# Matching a target maximum zone-centre phonon frequency without LO shift within a set of crystals of four elements

We want to find, among 14 crystals of four elements, one whose maximum zone-centre phonon frequency without LO shift is 780 cm⁻¹ to within 20 cm⁻¹. Each candidate is calculated in turn with BEEF-vdW in VASP.

Earlier calculations already give the volume per atom of each candidate, as listed in the table below.

```
candidate,structure,volume per atom (Å³)
Mg2Al2Te2S3,P-3m1,25.3
Al4Co2AgRu,I4/mmm,13.3
AlGaIn2S4,I-42m,24.6
Mg2NbAlO6,Fm-3m,11.1
MgBeSi2As4,I-4,21.8
Sr2Sb2S3O2,C2/m,22.8
AlGaIn2As4,P-4m2,27.0
GaBAsP,R3m,17.5
MgSnPbTe3,P3m1,32.6
AlGaIn2Se4,I-42m,27.6
MgSnPbS3,P3m1,23.8
NbAlPb2O6,Fm-3m,12.5
AlGaIn2Sb4,P-4m2,33.9
TiAlWMo,P4mm,15.9
```

Earlier results for crystals of four elements show that those with a larger volume per atom mostly have a lower maximum zone-centre phonon frequency without LO shift, and this guides which candidate to try next.

1. Starting with MgBeSi2As4, the maximum zone-centre phonon frequency without LO shift is 464 cm⁻¹.
2. Because the result is too low, we choose NbAlPb2O6 next, whose volume per atom of 12.5 Å³ is smaller. Its value is 768 cm⁻¹.

Since the result agrees with the target value, 780 cm⁻¹, within the tolerance, this is the crystal we wanted.